Selecting from crystals that contain lithium by effective electron mass

We are given 13 crystals that contain lithium. We look for one whose effective electron mass equals 0.362 mₑ to within 0.020 mₑ. Each candidate is calculated separately with SCAN in VASP. Before these calculations, all structures had been relaxed with PBE. Earlier calculations provide one number per candidate, the band gap. The table shows them.

| candidate | structure | band gap (eV) |
|---|---|---|
| Li6CdO4 | P4_2/nmc | 3.3 |
| Li6HgO4 | P4_2/nmc | 2.2 |
| LiZnN | P-43m | 1.1 |
| Li6ZnO4 | P4_2/nmc | 4.1 |
| Li2TaSbO6 | R3 | 3.4 |
| NaLiB2O4 | I-4 | 7.4 |
| Li2MoSnO6 | R3 | 2.4 |
| LiTa2AgO6 | Cmmm | 1.9 |
| Li6CoO4 | P4_2/nmc | 2.0 |
| NaLiSe | half-Heusler | 3.1 |
| LiBiO3 | R-3 | 1.4 |
| Li2PdH4 | I4/mmm | 1.6 |
| Li2CdSiO4 | C222_1 | 3.3 |

For crystals that contain lithium, earlier results link the band gap to the effective electron mass. A larger band gap mostly comes with a larger effective electron mass. The search follows this trend.

The first candidate is Li6CoO4. Its effective electron mass comes out as 2.574 mₑ.

Too high. Next comes LiZnN, with a smaller band gap of 1.1 eV. It yields 0.176 mₑ.

From the last two points, a straight line predicts a band gap of roughly 1.2 eV. The nearest remaining crystal is LiBiO3, with 1.4 eV. It yields 0.382 mₑ.

The value matches the target within the tolerance. This crystal is the one sought, found after three runs.